The aim is to find the biaxial strain in its plane that brings the film height of GeSb2Se4 (single layer) to 10.563 Å, within a tolerance of 0.020 Å. The calculations are carried out with LDA in SIESTA 5.4.2. It should be recorded that runs were possible at -2, -1, 0, +1 and +2 % and at no other settings.

Starting at 0 %, the calculation yielded 10.361 Å. As the value is too low and the direction is not yet known, a second point was calculated at −1 %. The result was 10.460 Å. The last two results, joined by a straight line, indicate roughly −2.0 %. At −2 %, the closest setting, the result was 10.565 Å. The run at −2 % gives 10.565 Å, which satisfies the target. This concludes the search, which required three runs.